# TiNiGe (Pnma): adjusting biaxial strain in the (010) plane to reach a set mean nearest-neighbour distance

Task: find the biaxial strain in the (010) plane at which the mean nearest-neighbour distance of TiNiGe (Pnma) reaches 2.4289 Å, within 0.0006 Å. Calculations with PBEsol in GPAW answer this. The available settings are -1.2, 0, +1.2 and +2.4 %, and nothing in between can be run.

At 0 %, the first result is 2.4252 Å. Because stretching a crystal usually moves its atoms apart, a value that is too low calls for a move toward +1.2 %. There the result is 2.4292 Å.

Here the search ends, since the result is within the tolerance. By interpolation between runs, about +1.11 % would give exactly 2.4289 Å.